Which biaxial strain in the (0001) plane gives BaVSe3 (P6_3/mmc) a strain normal to the plane of -0.90 %, allowing 0.20 %? The answer comes from calculations with MACE-MPA-0, run in MACE 0.3.16. Runs can only be done at -3, -1.5, +1.5 and +3 %. Nothing in between is available.

Starting at -1.5 %, the calculation returns 0.98 %. So far the result is too high. It is known that a crystal that is stretched in a plane usually gets thinner across it. This points to +1.5 % as the next setting, and it gives -0.89 %. This meets the tolerance, which ends the search after two runs.